**Candidates among crystals of four elements for a specified formation energy**

This brief looks among 12 crystals of four elements for one with a formation energy of -3.438 eV/atom, with a tolerance of 0.100 eV/atom. Runs use PBEsol in SIESTA 5.4.2, one candidate at a time. The table below lists the volume per atom of every candidate, taken from earlier calculations.

```
candidate           volume per atom (Å³)
Na2InBC2 (P-6m2)                  14.894
SnPbSeS (C2)                      26.491
MgZn3Se2S2 (P3m1)                 21.718
MgZn4HgS6 (R3m)                   21.224
Cs2CuAsCl6 (Fm-3m)                25.683
AlGa4In3P8 (Pm)                   22.426
Ta2V3CN4 (Cm)                      9.523
ZnHg7Te5Se3 (R3m)                 32.531
Na2NbAuO4 (P-6m2)                 14.683
BaSrHf2O6 (Amm2)                  13.877
SrZr2PbO6 (Fm-3m)                 14.190
Al2Ga2InP5 (I-4m2)                21.596
```

Within crystals of four elements, earlier results link a larger volume per atom to a higher formation energy in most cases. I let this steer the search.

My first run is for SrZr2PbO6. The formation energy is -3.042 eV/atom. That is too high, so I turn to a crystal with a smaller volume per atom: BaSrHf2O6, at 13.877 Å³. It gives -3.449 eV/atom. This crystal fits the requirement. Search complete.